## Tuning the surface energy of WSi2 (I4/mmm) by thickness of a film with (101) faces

For WSi2 (I4/mmm), the thickness of a film with (101) faces is sought at which the surface energy equals 2.435 J/m² to within 0.003 J/m². The runs use PBEsol in VASP. Calculations can be done at 5.9, 8.9, 11.9 and 14.8 Å and at no other setting.

The search begins at 8.9 Å, with a result of 2.443 J/m². The result exceeds the target, and a single run gives no direction. A second run at 11.9 Å yields 2.436 J/m². This agrees with 2.435 J/m² to within the tolerance, and the search is complete.